Here I try to find, out of 12 crystals that contain tungsten, one whose density of states near the Fermi level is 0.78 states/eV per atom within 0.02 states/eV per atom. Each candidate is calculated separately with SCAN in GPAW. I used structures that had been relaxed beforehand with r2SCAN.

Each candidate's mean atomic mass is known beforehand and appears below.

| candidate | structure | mean atomic mass (u) |
|---|---|---|
| TaNbW2Si5 | Cm | 87 |
| Ta5W3 | P2/m | 182 |
| WMo3 | P2/m | 118 |
| ZrWC2 | Pmm2 | 75 |
| WMoSi3Ge | Amm2 | 73 |
| HfVW2Si4 | Pmm2 | 89 |
| TaW2Si4Ge2 | Cm | 90 |
| WAs | I4_1md | 129 |
| PtW | Pmma | 189 |
| Ta2WSi6 | C222 | 79 |
| Nb2W3C2N3 | P-6m2 | 80 |
| HfNbW2Si4 | Pmm2 | 94 |

For crystals that contain tungsten, a higher mean atomic mass has mostly gone with a higher density of states near the Fermi level in earlier results, and this guided my choice.

TaNbW2Si5 comes first, and its density of states near the Fermi level is 0.34 states/eV per atom.

The last result falls short, so I turn to Ta5W3, whose mean atomic mass of 182 u is higher. This gives 0.77 states/eV per atom.

With this result, the search is complete. This is the crystal I was after.